Our goal was a density of 11.210 g/cm³, within 0.020 g/cm³, for TaVN2 (Imm2). The question was which strain along [010] under uniaxial stress gave this, and we found out by calculation with PBEsol in SIESTA 5.4.2. We could only run calculations at -4.5, -3, -1.5 and 0 %, so we limited the search to these settings.

We began with a run at -4.5 %, which gave 11.521 g/cm³. At this point the value was too high. We knew that stretching a crystal usually lowers its density, so we chose -3 % as the next setting, on the side that this pointed to. It gave 11.413 g/cm³. We drew a straight line through the last two results. It crossed the target at about -0.2 %, so we ran the nearest available setting, 0 %, and got 11.197 g/cm³. This was within the tolerance, so the search stopped here.

Here are all of the runs from this walkthrough, listed in the order they were made.

| strain (%) | density (g/cm³) |
|---|---|
| -4.5 | 11.521 |
| -3 | 11.413 |
| 0 | 11.197 |